Looking through films that contain sodium for a given ionisation energy

I want to find which of 16 films that contain sodium has an ionisation energy of 4.76 eV, within 0.20 eV. I calculate the ionisation energy one candidate at a time with HSE06@PBE in GPAW. The geometries come from an earlier relaxation with r2SCAN.

Below is the band gap of each candidate, taken from earlier calculations.

```
candidate       crystal structure    film  band gap (eV)
NaBF4(001)                   Cmcm  13.7 Å           10.1
Na2HfZnO4(010)               C2/m   7.8 Å            3.2
NaTaN2(11-20)                R-3m   6.2 Å            2.7
Na3Sb(0001)              P6_3/mmc  19.1 Å            1.1
NaLuS2(11-20)                R-3m   7.7 Å            3.7
Na2PtH6(110)                Fm-3m   7.7 Å            4.7
NaHO(010)                  P2_1/m   6.7 Å            4.3
KNaTe(001)                   Pnma  13.9 Å            2.5
K2NaAlF6(110)               Fm-3m   5.7 Å            7.4
NaBiF4(11-20)                R-3m   6.0 Å            5.2
NaCl(001)               rock salt  14.0 Å            6.4
Na3SbS4(001)                I-43m   7.1 Å            3.3
NaLaTe2(10-10)               R-3m   6.6 Å            2.2
Na3PN2O6(010)                Imm2   5.2 Å            4.4
Na3BiO4(100)                I-42m  13.1 Å            2.4
NaLiSiH6(110)               F-43m  10.0 Å            2.9
```

The choice is guided by earlier results for films that contain sodium, where a larger band gap has mostly come with a higher ionisation energy. The first run, on Na3SbS4(001), gives 7.16 eV. Too high, so I move to a smaller band gap and pick NaLaTe2(10-10) (2.2 eV). The result is 4.67 eV. So this is the one, found after two runs.